For GaCuO2 (R-3m), find the strain along [0001] under uniaxial stress that gives a lattice thermal conductivity at 300 K of 27.13 W/(m K), within 0.40 W/(m K). Method PBEsol, program VASP. The settings are limited to 0, +1.2, +2.4 and +3.6 %.

The first setting, 0 %, gives 28.48 W/(m K). Value too high at the extreme setting of the first run. That leaves settings on one side only. Next: +1.2 %, giving 27.76 W/(m K).

A straight line through the last two results points to about +2.3 %. +2.4 % is the nearest setting and gives 25.95 W/(m K). The search ends with no setting in tolerance. The results for the neighbouring settings +1.2 % and +2.4 % bracket the target of 27.13 W/(m K). +1.2 % comes closest, at 27.76 W/(m K). Interpolating linearly between them gives about +1.6 %.